### Which strain along [100] under uniaxial stress gives RuWN (P4/nmm) the wanted transverse strain

The question is at which strain along [100] under uniaxial stress the transverse strain of RuWN (P4/nmm) reaches −0.365 %, within 0.070 %. I answered it with r2SCAN calculations in VASP. The available settings for runs are -2.4, -1.2, +1.2 and +2.4 %, and no others.

At −1.2 %, the first run gives 0.363 %. The value so far is too high. Since a crystal that is stretched in one direction usually shrinks across it, the next run was +1.2 %, which gave −0.359 %. This meets the target of −0.365 % within the tolerance, and the search stops after two runs.